Objective: find the biaxial strain in the (001) plane at which the mean nearest-neighbour distance of Si4Ge5Pb (I-4m2) reaches 2.4498 Å within 0.0020 Å. Each run is a PBE calculation in the unnamed plane-wave code. Runs are available only at the following settings: -2, -1, 0, +1 and +2 %.

First run: setting +2 %, result 2.4909 Å. As stretching a crystal usually moves its atoms apart, a value that is too high indicates on which side to continue. The next run uses 0 % and yields 2.4693 Å.

Assuming a linear dependence between the last two runs gives -1.8 %. The closest setting available, -2 %, yields 2.4491 Å. This meets the target within the tolerance, which concludes the search.